# Setting the density of Ag2W3 (Fmmm) through the biaxial strain in the (100) plane

The task is to find the biaxial strain in the (100) plane at which Ag2W3 (Fmmm) has a density of 15.69 g/cm³, within 0.03 g/cm³, using PET-MAD-S 1.6 in UPET 0.3.1. Calculations are available only at the following settings: -1.2, 0, +1.2 and +2.4 %.

The first run, at +2.4 %, gives 15.10 g/cm³. It is known that stretching a crystal usually lowers its density. As the value is too low, the search moves to +1.2 % and obtains 15.30 g/cm³.

The last two runs, joined by a straight line, meet the target at about -1.1 %. The run at -1.2 %, the nearest available, gives 15.69 g/cm³. With this value inside the tolerance, the search is complete after three runs.